The aim is to find, among 9 crystals of space group R3m that contain sulfur, a crystal with a shear modulus of 26.3 GPa within 0.5 GPa. Candidates are calculated one after another with PET-OMat-S+D3(BJ) in UPET.

Below, the volume per atom of each candidate is given as found in earlier calculations.

```
candidate,volume per atom (Å³)
BiSbSe2S,26.480
Cd3HgTe3S,32.109
Ga2TeS,25.721
Zn3HgSeS3,21.720
Zn2HgS3,21.451
Mg5TeSe2S2,25.622
Hg7Se2S5,26.916
InSbTe2S,28.370
Hg5TeSe2S2,29.124
```

Earlier results indicate that, for crystals of space group R3m that contain sulfur, the shear modulus is mostly lower where the volume per atom is larger. The choice of candidates follows this pattern.

Calculating Hg5TeSe2S2 first gives a shear modulus of 12.2 GPa. Since the value is too low, we turn to Zn2HgS3, with a smaller volume per atom of 21.451 Å³. The result is 26.1 GPa. This is the crystal that was sought, and no further candidates need to be checked.